Searching crystals of three elements for a chosen mean nearest-neighbour distance

Let's find which of 12 crystals of three elements reaches a mean nearest-neighbour distance of 2.134 Å, within 0.030 Å. The mean nearest-neighbour distance of each candidate comes from revPBE+D3 in SIESTA, one at a time. Here's the mean atomic mass of each candidate, known before we start.

```
candidate,structure,mean atomic mass (u)
ZnSnO2,P4/nmm,54.02
Zn3CdTe4,Pm,102.37
GaIn2Sb3,I-4m2,110.77
HgCdTe2,R3m,142.05
CsSbF6,R-3,46.08
AlGaO3,R3c,28.94
CaZnO2,P3m1,34.36
GeSnO4,I4_1md,42.56
MgCdI4,P2_1/m,107.39
ZnCdO2,P3m1,52.45
Al2SbP,Cm,51.67
RbCdF3,cubic perovskite,50.97
```

Earlier results for crystals of three elements show that those with a higher mean atomic mass mostly have a larger mean nearest-neighbour distance. That gives us a way to choose the next candidate. Let's begin with Al2SbP. Its mean nearest-neighbour distance is 2.452 Å. Too high. We go to a lower mean atomic mass and take AlGaO3, whose mean atomic mass is 28.94 u. That gives 1.893 Å. The linear estimate says a mean atomic mass of about 38.74 u. The best match left is GeSnO4, with 42.56 u, and it comes out at 1.949 Å. We're under the target, so the next candidate should have a higher mean atomic mass. RbCdF3 has 50.97 u, and it comes out at 2.454 Å. A straight line through the last two results puts the target at a mean atomic mass of about 45.64 u. Of the crystals left, CsSbF6 comes nearest with 46.08 u, and it gives 2.113 Å. That meets the target of 2.134 Å within the tolerance, so this crystal is the answer. The search took five runs.